Matching a wanted formation energy within a set of crystals that contain oxygen

The aim is to find, among 11 crystals that contain oxygen, a crystal whose formation energy is −0.3237 eV/atom to within 0.0800 eV/atom. Candidates are calculated one after another using revPBE+D3(BJ) in VASP. Known values of mean atomic mass for the candidates are listed in the following table.

```
candidate   structure  mean atomic mass (u)
In2Ag3BiO6       C2/m                    72
CaZn5O6          P3m1                    39
HgO            P3_221                   108
Ca3GeO          Pm-3m                    42
SiGeO4         P6_3mc                    27
SiO2         P6_3/mmc                    20
HgO         rock salt                   108
Si3GeO8          P3m1                    24
GeO2         P6_3/mmc                    35
Si2CO2          I-4m2                    20
HgO              Pnma                   108
```

The selection is guided by a trend seen in earlier results for crystals that contain oxygen: those with a higher mean atomic mass tend to have a higher formation energy.

For the first candidate, In2Ag3BiO6, the formation energy comes out as −0.9052 eV/atom.

The last value being too low, HgO (P3_221) follows, with a higher mean atomic mass of 108 u. It returns −0.2741 eV/atom.

With this result inside the tolerance, the crystal is identified and the search stops.